## Finding the biaxial strain in its plane that gives TaS2 (single layer) the mean nearest-neighbour distance we want

The question was at which biaxial strain in its plane the mean nearest-neighbour distance of TaS2 (single layer) reaches 2.4515 Å, within 0.0009 Å. I answered it with LDA calculations in VASP 6.6.1. Runs are possible at 0, +0.8, +1.6 and +3.2 % and at no setting in between.

The first run, at +3.2 %, gave 2.4655 Å. With the current value too high, and given that stretching a crystal usually moves its atoms apart, the sensible next step was +0.8 %. It produced 2.4516 Å. Since that falls inside the tolerance, no further runs were needed. In total it took two runs.